## Determination of the strain along [1-100] under uniaxial stress at which Sn2Se3S (P-3m1) attains a specified uniaxial stress

This entry determines, by calculations with MACE-MPA-0+D3(BJ) in MACE, the strain along [1-100] under uniaxial stress that brings the uniaxial stress of Sn2Se3S (P-3m1) to -0.73 GPa within 0.20 GPa. Results can be obtained at -2, -1, +1 and +2 % and at no other setting.

The initial run is made at -2 % and gives -1.72 GPa. The search has so far produced a value that is too low. Because more stretching needs more tensile stress, it proceeds to +1 %, where the result is 0.82 GPa.

A linear estimate from the last two results places the target near -0.8 %. The closest setting that can be used is -1 %, which yields -0.85 GPa. This falls within the tolerance of the target, so the search ends.